**Finding the strain along [0001] under uniaxial stress that gives Re (P6_3/mmc) a chosen Fermi velocity**

This section looks for the strain along [0001] under uniaxial stress at which the Fermi velocity of Re (P6_3/mmc) comes to 5.574 ×10⁵ m/s (to within 0.020 ×10⁵ m/s). The calculations use PBEsol in SIESTA. Only the settings 0, +1, +2 and +3 % are available for calculation.

A first calculation at 0 % yields 5.422 ×10⁵ m/s. With the first run already at an end of the range and its value too low, there was just one direction left to go. Moving that way to +1 % gave 5.568 ×10⁵ m/s. The result falls within the tolerance, so no further runs are needed. In all, two runs were made.